Volume per atom of SrSi2 (P4_132) as a function of biaxial strain in the (111) plane

For SrSi2 (P4_132), the volume per atom is to be brought to 21.822 Å³, within 0.080 Å³, by choice of biaxial strain in the (111) plane. Each run is a calculation with r2SCAN in VASP. Runs can be carried out at -4.5, -3, -1.5 and 0 % and at no other setting.

The first run, at 0 %, gives 23.296 Å³.

The value so far is too high. Since stretching a crystal usually gives it more volume, the next run uses -1.5 %. It gives 22.766 Å³.

Fitting a straight line to the last two runs gives roughly -4.2 %. The closest setting is -4.5 %, where the value is 21.782 Å³.

The deviation from the target 21.822 Å³ is within the tolerance. The search ends here.